Which of the crystals that contain vanadium comes closest to a target elastic constant C33?

The task is to find, among 8 crystals that contain vanadium, one whose elastic constant C33 is 521.39 GPa to within 20.00 GPa. Each candidate is calculated in turn with PBEsol in the unnamed plane-wave code.

Earlier calculations give the formation energy of each candidate, listed in the table below.

| candidate | formation energy (eV/atom) |
|---|---|
| Ti2Ta2VC5 (R-3m) | -0.762 |
| TaV6 (I4/mmm) | 0.017 |
| ZrVGe2 (P4/mmm) | -0.258 |
| Ta2VN3 (P-62m) | -1.297 |
| TiTa2VC4 (P4/mmm) | -0.709 |
| VWSi3Ge (P4mm) | -0.401 |
| NbVCS (R3m) | -0.821 |
| V7Ni (I4/mmm) | -0.070 |

For crystals that contain vanadium, earlier results suggest that the elastic constant C33 tends to be lower when the formation energy is higher. We let this guide the search.

A calculation for V7Ni comes first and yields 312.00 GPa.

This is too low, so we turn to a crystal with a lower formation energy: TiTa2VC4, with -0.709 eV/atom. It gives 723.30 GPa.

Drawing a straight line through the last two points, we expect the target near a formation energy of -0.395 eV/atom. The closest remaining candidate is VWSi3Ge, at -0.401 eV/atom, which yields 438.77 GPa.

Let us take stock. The rule behind the search, applied to the results we have, says the wanted crystal should have a formation energy from -0.709 eV/atom to -0.401 eV/atom. Checking the untried candidates shows that none has a value there. The search therefore finishes without a match, and the closest result is still VWSi3Ge's, at 438.77 GPa.